The question is which biaxial strain in the (110) plane brings the mean nearest-neighbour distance of HgTe (zinc blende) to 2.8495 Å within 0.0020 Å. I calculate this with r2SCAN in VASP 6.6.1. My calculations cover -3, -2, -1 and 0 % and nothing else.

The run at -3 % comes first and gives 2.8156 Å. The last result was too low. Since stretching a crystal usually moves its atoms apart, the target lies toward -1 %, and that run gave 2.8368 Å.

A linear estimate gives about +0.2 %. The nearest setting to that is 0 %, where the result is 2.8488 Å. This result is within the tolerance, which ends the search after three runs.